Selecting from crystals of space group P4/mmm by Young's modulus

Which of 10 crystals of space group P4/mmm has a Young's modulus of 122.6 GPa, within 6.0 GPa? We answer this by calculating the Young's modulus with SevenNet-0 in SevenNet 0.13.0, one candidate after the other. The table below lists the formation energy of every candidate, as known from earlier calculations.

| candidate | formation energy (eV/atom) |
|---|---|
| BaRu2PbO6 | -1.349 |
| HfVN2 | -1.314 |
| Sr2HfTiO6 | -3.277 |
| In2TeSe | -0.345 |
| Al5CoNi4 | -0.667 |
| Mn6GeSnC2 | -0.121 |
| Ba2TiPbO6 | -2.400 |
| HfTiCO | -1.651 |
| Sr3HfSn2O9 | -2.620 |
| BaSrRu2O6 | -1.763 |

The search is guided by a trend seen in earlier results for crystals of space group P4/mmm. Those with a higher formation energy mostly have a lower Young's modulus.

We start with HfVN2, which gives 161.2 GPa. The result is above the target. We move to a crystal with a higher formation energy, Al5CoNi4 at -0.667 eV/atom, and obtain 123.6 GPa. That settles it after two runs: this crystal is the one we were looking for.